This section determines, by PBEsol calculations in Quantum ESPRESSO, the biaxial strain in the (0001) plane that brings the elastic constant C11 of ZnO (wurtzite) to 190.9 GPa within 0.6 GPa. Only the settings 0, +1.2, +2.4 and +3.6 % can be computed.

Run 1: at 0 %, result 203.1 GPa. An extreme setting was used first and gave a value above the target. The search is thus confined to the settings on the opposite side, of which +1.2 % is taken next. It yields 200.1 GPa. Since the value approached the target without reaching it, the setting is moved further, to +2.4 %, giving 196.2 GPa. A straight line through the two most recent runs puts the target at roughly +4.0 %. The next run uses +3.6 %, the closest possible setting, and yields 191.2 GPa. The deviation from 190.9 GPa is within the tolerance. The search is complete after four runs.